Calculations with MACE-MPA-0 in MACE 0.3.16 are used, one candidate at a time, to find which of 11 crystals that contain tellurium reaches a mean nearest-neighbour distance of 2.895 Å, allowing 0.010 Å. What is known beforehand is the mean atomic mass of each candidate, as given below.

| candidate | structure | mean atomic mass (u) |
|---|---|---|
| GaTe | I4/mcm | 99 |
| Ag2Te | I4/mmm | 114 |
| Mg3SiTe | Pmmm | 46 |
| CuSbTe2 | R-3m | 110 |
| K4TeSe | R-3m | 60 |
| Sr2NiTeO6 | I4/m | 46 |
| Mn2TeSe | P3m1 | 79 |
| FeTe | NiAs type | 92 |
| GaTlTe2 | I4/mcm | 132 |
| Zn4CdTe4Se | R-3m | 96 |
| Zn2CdTe3 | Imm2 | 104 |

The choice is guided by earlier results for crystals that contain tellurium, in which the mean atomic mass and the mean nearest-neighbour distance mostly rise together.

1. First to be calculated is GaTe, which comes out at 2.857 Å.
2. Since the result lies below the target, the next candidate should have a higher mean atomic mass. The crystal CuSbTe2, with 110 u, gives 2.901 Å.

The value is close enough to the target of 2.895 Å, so the search ends with this crystal.